An ionisation energy of 4.97 eV, within 0.02 eV, is the target of this search among 8 sheets that contain bismuth. For each candidate, the ionisation energy is obtained from a separate PBE+D3(BJ) calculation in the unnamed plane-wave code. For each candidate, the band gap obtained in earlier calculations is shown below.

| candidate | form | band gap (eV) |
|---|---|---|
| Bi2S2O | single layer | 1.0 |
| CaBiS2F | 2 layers | 0.5 |
| BiSb5Te9 | 2 layers | 0.4 |
| Bi2Te3 | 2 layers | 0.6 |
| LiBiBr2Cl2 | 5 layers | 2.6 |
| BiSb3Te4Se2 | single layer | 0.7 |
| BiSbTeSe2 | 3 layers | 0.5 |
| BiSbS2I2 | single layer | 1.6 |

For sheets that contain bismuth, it is known from earlier results that a larger band gap is mostly accompanied by a higher ionisation energy. This trend is used to select the next candidate. The first candidate is BiSb5Te9, for which an ionisation energy of 4.72 eV is obtained. The last result falls short of the target. A candidate with a larger band gap is therefore calculated: BiSb3Te4Se2 (0.7 eV), which yields 4.99 eV. With this result inside the tolerance, the crystal is identified as the one sought, after two runs.